Crystals of space group P4/mmm that contain oxygen screened for effective hole mass

The search looks among 12 crystals of space group P4/mmm that contain oxygen for one with an effective hole mass of 0.47 mₑ ± 0.05 mₑ. Candidates are calculated one by one with mBJ in VASP. All calculations used structures relaxed beforehand with r2SCAN. Earlier calculations already provide the minimum direct gap for each candidate. These values are:

\begin{tabular}{lr}
\hline
candidate & minimum direct gap (eV) \\
\hline
BaHfAl2O6 & 3.88 \\
Ba3Ti2SnO9 & 2.88 \\
NbInPb2O6 & 2.26 \\
Sr2NbAlO6 & 1.88 \\
BaHfGa2O6 & 3.69 \\
Ti2SnPbO6 & 1.51 \\
BaHf2PbO6 & 4.74 \\
Sr3Zr2PbO9 & 2.49 \\
Ba2ZrSnO6 & 4.00 \\
ZrTiPb2O6 & 2.41 \\
Sr2TaAlO6 & 2.89 \\
BaSr2Hf3O9 & 5.55 \\
\hline
\end{tabular}

Among crystals of space group P4/mmm that contain oxygen, a larger minimum direct gap has mostly gone with a larger effective hole mass in earlier results, and the search uses this as a guide.

The first candidate is Sr2TaAlO6, with an effective hole mass of 1.45 mₑ.

That is too high, so a crystal with a smaller minimum direct gap comes next: Ti2SnPbO6, with a minimum direct gap of 1.51 eV. It gives 0.45 mₑ.

This value matches the target of 0.47 mₑ within the tolerance, so the search ends with this crystal.